The task was to find the biaxial strain in the (001) plane that brought the strain normal to the plane of Fe6SiGe (P4/mmm) to 2.9 %, within 0.3 %. Each run was a PBE calculation done in GPAW 26.7.0. We could only run calculations at -2, -1, +1 and +2 %, so we limited the search to these settings.

We began with a run at +2 %, which gave -3.2 %. We were too low at this stage. Since a crystal that is stretched in a plane usually gets thinner across it, we moved to -1 %, on the side that should correct this. That run gave 1.4 %.

From the last two points, a straight line gave about -2.0 % for the target. The nearest available setting was -2 %. It gave 2.7 %. That was close enough, and the search ended here.